The question addressed was at what shear strain between [1-100] and [0001] the band gap of Ga3AsP2 (P3m1) would be 1.11 eV, with a tolerance of 0.01 eV. It was answered by a series of optB88-vdW calculations in SIESTA 5.4.2. The atomic positions and cell shapes were taken from an earlier relaxation with PBEsol. No settings other than 0, +1.8, +3.6 and +5.4 % could be used for the runs.

The first run, at 0 %, gave 1.21 eV. Because the opening run sat at an extreme of the range and its result exceeded the target, the search continued from the one side left open. Setting +3.6 % was tried next and yielded 1.11 eV. This value satisfied the tolerance set for the target, and the search finished after two runs in total.